At which biaxial strain in the (0001) plane does the volume per atom of Ni6Cu2PdSn3 (P-3m1) come to 12.70 Å³, within 0.04 Å³? We answered this with r2SCAN+rVV10 calculations in the unnamed code. Only -4.5, -3, -1.5 and 0 % are available as settings for the runs.

We started at 0 %. This gives 13.07 Å³.

The current result is too high. Because stretching a crystal usually gives it more volume, the search moved to -1.5 %, which gave 12.83 Å³.

A straight line through the last two runs reaches the target at about -2.3 %. The nearest available setting is -3 %, which gives 12.61 Å³.

No available setting reaches 12.70 Å³ within the tolerance. The two neighbouring settings -3 % and -1.5 % give results on either side of it. Of these, -3 % is closer, with 12.61 Å³. Linear interpolation places the target at about -2.4 %.